In this example we ask which of 13 crystals of space group Cm has a band gap of 0.5 eV, within 0.1 eV. The band gap is calculated for one candidate at a time, using SCAN in GPAW. For each candidate, the volume per atom is known from earlier calculations and is shown below.

\begin{tabular}{lr}
\hline
candidate & volume per atom (Å³) \\
\hline
Mg5Zn3TeSeS6 & 22.88 \\
Al2GaInP4 & 21.61 \\
Cd4Se3S & 27.65 \\
Si5Ge4SnC2 & 18.15 \\
Hf2Si2SO7 & 12.12 \\
Cd12Te2Se9S & 29.17 \\
Mg8TeSeS6 & 24.22 \\
Si2Sn2SO7 & 12.76 \\
Zn8TeSeS6 & 20.73 \\
Cd4TeSe3 & 29.97 \\
LuGaO3 & 16.38 \\
Zr2Si2SO7 & 12.33 \\
Al2GaInSb4 & 30.14 \\
\hline
\end{tabular}

Within crystals of space group Cm, earlier results show that the band gap is mostly smaller when the volume per atom is larger. This observation guides the choice that follows. For the first run we choose Hf2Si2SO7, and obtain 3.8 eV. Because this is too high, the next run is for Al2GaInSb4, a crystal with a larger volume per atom (30.14 Å³). It yields 0.5 eV. With this result we have found the crystal we were looking for, and no further candidates need to be examined.